Which of 8 crystals that contain germanium has a band gap of 1.2 eV, within 0.2 eV? The band gap is calculated with mBJ in VASP 6.6.1, one candidate at a time. The atomic positions and cell shapes come from a prior relaxation at the r2SCAN+rVV10 level. The table below gives the known mean atomic mass of every candidate.

| candidate | structure | mean atomic mass (u) |
|---|---|---|
| Sr2GeSnF8 | P4mm | 43.2 |
| Ca2GeSnF8 | P4mm | 35.3 |
| GeSnO2 | P4mm | 55.8 |
| GeSnTeSe | Pmc2_1 | 99.5 |
| Ge4Se3S | Pm | 69.9 |
| GeSnPb2F8 | P4mm | 63.1 |
| Ge2OF2 | C2/m | 39.9 |
| GeSe | Pnma | 75.8 |

In crystals that contain germanium, as earlier calculations show, a higher mean atomic mass mostly coincides with a smaller band gap. The search takes this tendency as its guide.

The first candidate is Ge2OF2, whose band gap comes out as 3.8 eV.

Since the value is too high, the next candidate should have a higher mean atomic mass. Ge4Se3S, with 69.9 u, gives 1.3 eV.

The result identifies this crystal as the one sought, which concludes the search.